Which pressure brings the lattice parameter a of Se2C (rutile) to 5.037 Å within 0.030 Å? r2SCAN+rVV10 runs in the unnamed plane-wave code decide it. Only 0, 1.5, 3, 4.5 and 6 GPa are available as settings.

At 0 GPa the result is 5.543 Å.

Pressure usually shortens the lattice parameters. With the value too high, this points to 1.5 GPa, which gives 5.183 Å.

Moving further the same way, to 4.5 GPa: 4.932 Å.

By a linear estimate the target lies at about 3.2 GPa. Next run at 3 GPa, the nearest setting: 5.031 Å.

This is within tolerance, and the search ends after four runs.

The runs described above are listed below in the order they were made.

```
pressure (GPa),a (Å)
0,5.543
1.5,5.183
4.5,4.932
3,5.031
```